Which of the crystals that contain oxygen has the wanted band gap

The task here is to find, among 8 crystals that contain oxygen, a crystal whose band gap is 4.6 eV within 0.1 eV. Each candidate is calculated in turn with HSE06@PBE in GPAW. The atomic positions and cell shapes had already been relaxed with PBE+D3(BJ) before the present calculations.

The known values of the mean atomic mass for all candidates are collected in the table below.

| candidate | mean atomic mass (u) |
|---|---|
| CdSn5O6 (Cm) | 67 |
| TeO3 (C2/m) | 44 |
| ZrGe2SnO8 (Pmm2) | 40 |
| P4S3O3 (C2) | 27 |
| ZnCdSnO3 (P4mm) | 57 |
| MgI2O6 (P3) | 42 |
| Sn3PbO4 (P4mm) | 78 |
| ZrO2 (CdI2 type) | 41 |

Among crystals that contain oxygen, a higher mean atomic mass mostly goes with a smaller band gap, as earlier results show. This tells us which candidates to try first. The first candidate is ZrO2. Its band gap is 5.9 eV. Too high. Following the rule of thumb, we move to a higher mean atomic mass and calculate ZnCdSnO3 (57 u), which gives 0.9 eV. The linear estimate from the last two results is a mean atomic mass of about 45 u. Among the remaining crystals, TeO3, with 44 u, is nearest, and its value is 3.6 eV. We are below the target, so a crystal with a lower mean atomic mass comes next. For MgI2O6, with 42 u, the value is 4.6 eV. This time the target is met. MgI2O6 gives 4.6 eV, found after four runs.